Which of 9 films that contain niobium has an electron affinity of 3.3 eV, within 0.1 eV? We calculate the electron affinity for one candidate at a time, with PBEsol in GPAW 26.7.0.

For each candidate, earlier calculations provide the band gap. We list these values below.

```
candidate         crystal structure    film  band gap (eV)
LiNbS2(10-10)              P6_3/mmc   5.8 Å          0.149
Sc2TaNbO8(001)                 Immm  10.3 Å          2.050
TaNbAg2O6(11-20)                R-3  10.9 Å          1.722
LuNbO4(001)                    P2/c   5.2 Å          3.968
Ba2LaNbO6(010)                 C2/m   6.1 Å          2.382
TaNbO5(010)                      Cm   7.7 Å          2.399
NbBiTe4(100)                 Pmn2_1   7.6 Å          0.309
ScNbO4(100)                  Pmn2_1   5.1 Å          3.161
NbInO4(001)                    P2/c  10.3 Å          2.693
```

For films that contain niobium, earlier results link the two properties: when the band gap is larger, the electron affinity is mostly smaller. We choose candidates with this in mind.

First we calculate NbBiTe4(100). We get 4.5 eV. We need a lower value, so we move to a larger band gap. Sc2TaNbO8(001) has 2.050 eV and gives 5.0 eV. Sc2TaNbO8(001) breaks the rule of thumb. Its result moves away from the target. The band gap alone does not decide. We continue. We need a lower value, so we move to a larger band gap. LuNbO4(001) has 3.968 eV and gives 3.4 eV. That matches the target of 3.3 eV, and we stop here after three runs.